## Which strain along [110] under uniaxial stress brings the volume per atom of RhSn (P2_13) to a set value

Using r2SCAN in VASP, we calculate the volume per atom of RhSn (P2_13) at several values of the strain along [110] under uniaxial stress until it reaches 17.207 Å³, within 0.006 Å³. Here the available settings are -1, -0.5, 0, +0.5 and +1 %, and results exist for no others.

We begin at 0 % and obtain 17.173 Å³. The result up to now is too low. It is known that stretching a crystal usually gives it more volume, so the setting should be changed in that sense, and we therefore try +1 %, obtaining 17.233 Å³. A straight line through the last two runs reaches the target at about +0.57 %. The nearest available setting is +0.5 %, which gives 17.203 Å³. This is within the tolerance, so the search ends here after three runs.